The aim is to find the strain along [100] under uniaxial stress at which LiNbSO (Pmm2) attains a volume per atom of 15.95 Å³, to within 0.02 Å³. Calculations with MACE-MPA-0 in MACE 0.3.16 provide the answer. We restrict the runs to -2.4, -1.6, -0.8 and 0 %, and no intermediate settings are computed.

The search starts at 0 %, where the result is 15.98 Å³. The current result is too high, and stretching a crystal usually gives it more volume. The next run therefore uses −0.8 % and yields 15.90 Å³. Between the adjacent settings −0.8 % and 0 %, the result passes through 15.95 Å³, but neither setting comes within the tolerance. Of the two, 0 % lies closer, giving 15.98 Å³. Interpolating linearly, the target corresponds to roughly −0.30 %.